It was to be determined at which biaxial strain in the (0001) plane the maximum zone-centre vibration frequency of MnO (R-3m) comes to 485.50 cm⁻¹ within 2.00 cm⁻¹. Calculations were performed with VASP at the r2SCAN level. No runs can be carried out except at -3.6, -2.4, -1.2 and 0 %.

At -3.6 %, a value of 506.20 cm⁻¹ was obtained in the first run. A value above the target was obtained in the first run, which used a setting at one end of the range. The search is therefore continued on the one remaining side, with -1.2 %. The result is 490.70 cm⁻¹. A straight line through the last two runs reaches the target at about -0.4 %. The nearest available setting, 0 %, was used next and gave 481.87 cm⁻¹. Between -1.2 % and 0 %, which are neighbours among the available settings, the target of 485.50 cm⁻¹ is passed, but neither of their results falls within the tolerance. The result closest to the target is that of 0 %, with 481.87 cm⁻¹. By a straight line between the two results, the target would be reached at about -0.5 %.

The following table lists every run in the sequence in which it was carried out.

| strain (%) | max. vibration at Γ (cm⁻¹) |
|---|---|
| -3.6 | 506.20 |
| -1.2 | 490.70 |
| 0 | 481.87 |